# How the lattice parameter c of ScCu2 (I4/mmm) responds to pressure

The aim is to find the pressure at which the lattice parameter c of ScCu2 (I4/mmm) reaches 8.26 Å, within 0.01 Å. Calculations with PBEsol in VASP answer this. Only the settings 0, 2.5, 5 and 10 GPa were available for the runs.

The starting point is 5 GPa. It gives 8.17 Å. The value obtained so far is too low. Since pressure usually shortens the lattice parameters, the search moves to 0 GPa. This run gives 8.26 Å. The result is within the tolerance. No further runs are needed.